### The mean nearest-neighbour distance across crystals of space group P2_1 and the search for a match

Using r2SCAN in VASP, we went through 10 crystals of space group P2_1 one candidate at a time, looking for one with a mean nearest-neighbour distance of 2.0487 Å, within 0.0300 Å.

For guidance we list the known mean atomic mass of each candidate:

```
candidate	mean atomic mass (u)
AlGaInN3	42.3
HfNbO4	55.9
Ni2Sb2PCl	71.2
Ge4SnC	70.2
HfWO4	71.1
NiPdSi2	55.3
SiGe4Sn	72.9
In4TeS3	85.4
TaAlO4	45.3
InNi2Sb	88.5
```

For crystals of space group P2_1, earlier results indicate that the mean nearest-neighbour distance is mostly larger where the mean atomic mass is higher. We rely on this when choosing candidates.

First in line is Ni2Sb2PCl. Its mean nearest-neighbour distance is 2.3720 Å. This is too high, so we turn to a crystal with a lower mean atomic mass: HfNbO4, whose mean atomic mass is 55.9 u. It gives 2.0624 Å. This is close enough to 2.0487 Å to satisfy the tolerance, and we take this crystal as the result.